### Screening crystals with the cubic perovskite structure for a given Young's modulus

The task is to find a Young's modulus of 247.55 GPa, within 7.00 GPa, among 8 crystals with the cubic perovskite structure. Candidates are calculated one at a time using PBE+U in SIESTA 5.4.2.

For each candidate, the mean nearest-neighbour distance is known from earlier calculations and is shown below.

```
candidate,mean nearest-neighbour distance (Å)
CsMgF3,2.2952
CsCdF3,2.4449
CsMnF3,2.3658
MgTiO3,2.0912
SrHfO3,2.2443
CsCaF3,2.4623
PbTiO3,2.1574
SrTiO3,2.1473
```

The choice is guided by earlier results for crystals with the cubic perovskite structure: where the mean nearest-neighbour distance is larger, the Young's modulus is mostly lower.

Starting with CsCaF3, we obtain 69.32 GPa.

Since the value is below the target, we turn to PbTiO3, with a smaller mean nearest-neighbour distance of 2.1574 Å. It returns 244.64 GPa.

This crystal falls within the tolerance and is therefore the match. The search took two runs.